Which biaxial strain in the (100) plane gives Al2CoNi (P4/mmm) the density we want?

Calculations with PET-OMAD-S, run in UPET, are used here to find the biaxial strain in the (100) plane that brings the density of Al2CoNi (P4/mmm) to 6.037 g/cm³ within 0.010 g/cm³. Runs are possible at -1.2, 0, +1.2 and +2.4 %, and at no other settings.

A first calculation is made at 0 %. It returns 6.195 g/cm³. It is well established that stretching a crystal usually lowers its density. Given that the current value is too high, +1.2 % is the natural next choice, and it yields 6.119 g/cm³. Drawing a straight line through the last two results points to roughly +2.5 %. The closest setting on offer, +2.4 %, yields 6.037 g/cm³. That is within the tolerance, so the search ends after three runs.